### Screening crystals with the half-Heusler structure that contain antimony by isotopically pure lattice thermal conductivity at 300 K

Search among 8 crystals with the half-Heusler structure that contain antimony for an isotopically pure lattice thermal conductivity at 300 K of 12.96 W/(m K), within 0.20 W/(m K). Each candidate is calculated separately with PET-OMat-S, using UPET. The candidates, with their known mean atomic mass:

| candidate | mean atomic mass (u) |
|---|---|
| ZrCoSb | 90.6 |
| ScPtSb | 120.6 |
| VRuSb | 91.3 |
| ScPdSb | 91.0 |
| ScNiSb | 75.1 |
| LuPdSb | 134.4 |
| YPtSb | 135.2 |
| LuNiSb | 118.5 |

In earlier results for crystals with the half-Heusler structure that contain antimony, the mean atomic mass and the isotopically pure lattice thermal conductivity at 300 K mostly move in opposite directions: a higher mean atomic mass, a lower isotopically pure lattice thermal conductivity at 300 K. This trend guides the search among the candidates. LuPdSb is calculated first and gives 7.39 W/(m K). The value is below the target. The next candidate, LuNiSb, has a lower mean atomic mass of 118.5 u and yields 10.90 W/(m K). Too low, so a lower mean atomic mass is chosen: VRuSb, at 91.3 u. Result: 13.05 W/(m K). This is the crystal that was looked for. The search took three runs.